Adjusting the pressure to obtain a chosen lattice parameter c for Sc (hcp)

Using MACE with MACE-MPA-0, runs at several settings were made to find the pressure at which the lattice parameter c of Sc (hcp) is 5.0235 Å, within 0.0070 Å. Only the settings 0, 1.5, 3 and 6 GPa were available for the runs.

The first run, at 0 GPa, gives 5.1093 Å. Physics gives a clear hint here: pressure usually shortens the lattice parameters. With the value too high, the next setting to try was 1.5 GPa, and it produced 5.0688 Å. From a linear estimate based on the last two runs, the target should be reached at about 3.2 GPa. Running at the nearest available setting, 3 GPa, gives 5.0277 Å. As this falls within the allowed deviation from 5.0235 Å, the search stopped here, having taken three runs in total.